Task: among 12 crystals that contain sodium, find one with a density of 5.950 g/cm³ ± 0.200 g/cm³. Each candidate is calculated separately with PET-MAD-S 1.6 in UPET.

The table gives the known mean atomic mass of every candidate.

| candidate | structure | mean atomic mass (u) |
|---|---|---|
| Na2GaBC2 | P-6m2 | 25.1 |
| Cs2NaAlF6 | Fm-3m | 43.0 |
| KNa2AlF6 | Fm-3m | 22.6 |
| NaSrSb | P-62m | 77.5 |
| Na2Bi2Se3S | Imm2 | 91.6 |
| NaBiSe2 | R-3m | 97.5 |
| NaMgAs | P4/nmm | 40.7 |
| Na2In2GeS6 | Cc | 49.1 |
| Na4WMoO8 | F-43m | 35.7 |
| NaN3 | R-3m | 16.3 |
| NaAlSi | P4/nmm | 26.0 |
| Na9Sb2P | Immm | 40.1 |

In earlier results for crystals that contain sodium, mean atomic masses and densities mostly rise together: a higher mean atomic mass, a higher density. The selection follows this trend.

We start with Na4WMoO8 and obtain 4.463 g/cm³. Since that is too low, NaSrSb, with a higher mean atomic mass of 77.5 u, is next. Result: 4.058 g/cm³. NaSrSb gives a result further from the target than its mean atomic mass would suggest. The mean atomic mass is not all that counts, and the search goes on. Since that is too low, NaBiSe2, with a higher mean atomic mass of 97.5 u, is next. Result: 5.979 g/cm³. It meets the target 5.950 g/cm³, and the search ends with this crystal.